Calculations with PBEsol in CP2K are carried out at several settings of biaxial strain in the (100) plane in order to determine where the mean nearest-neighbour distance of Co2PdPtO4 (C2/m) reaches 1.9024 Å, within 0.0010 Å. Calculations are available only at the following settings: -3, -1.5, 0, +1.5 and +3 %.

An initial calculation at 0 % yields 1.9149 Å.

At this stage the result is too high. It is known that stretching a crystal usually moves its atoms apart. The search therefore moves to −3 %, where the calculated value is 1.9021 Å.

The result matches the target within the tolerance, and the workflow stops after two runs.